The task is to find, among 13 crystals that contain indium, one with an effective electron mass within 0.020 mₑ of 0.249 mₑ. Each candidate requires a separate WC calculation in SIESTA.

The table lists the minimum direct gap of each candidate as obtained in earlier calculations.

| candidate | structure | minimum direct gap (eV) |
|---|---|---|
| Al3InP4 | R3m | 1.96 |
| YIn2N3 | P-3m1 | 0.87 |
| AlInS3 | R-3 | 1.50 |
| Sc2AlInO6 | R3 | 3.66 |
| Sc5InN6 | Cm | 1.80 |
| CsInS2 | I4/mcm | 2.10 |
| In6AsP5 | C222 | 0.37 |
| Zn2AlInO5 | P6_3/mmc | 1.71 |
| GaInBi2O6 | P-6m2 | 1.84 |
| AlInAs2 | I-42d | 0.81 |
| KInS2 | I4/mcm | 2.16 |
| InTlS2 | I4/mcm | 0.70 |
| Sc2AlInN4 | P3m1 | 1.78 |

In earlier results for crystals that contain indium, the effective electron mass mostly rises with the minimum direct gap: a larger minimum direct gap goes with a larger effective electron mass. The candidates are chosen accordingly.

Calculation begins with Sc5InN6, which gives 0.517 mₑ. The value is above the target, which calls for a smaller minimum direct gap. In6AsP5, at 0.37 eV, gives 0.029 mₑ. A straight line through the last two results puts the target at a minimum direct gap of about 1.01 eV. Of the crystals left, YIn2N3 comes nearest, with 0.87 eV, and gives 0.118 mₑ. From a straight line through the two latest results, the minimum direct gap sought is about 1.61 eV, so Zn2AlInO5, whose minimum direct gap of 1.71 eV is nearest among those remaining, is calculated next. It gives 0.249 mₑ. This is the crystal sought. The search is complete after four runs.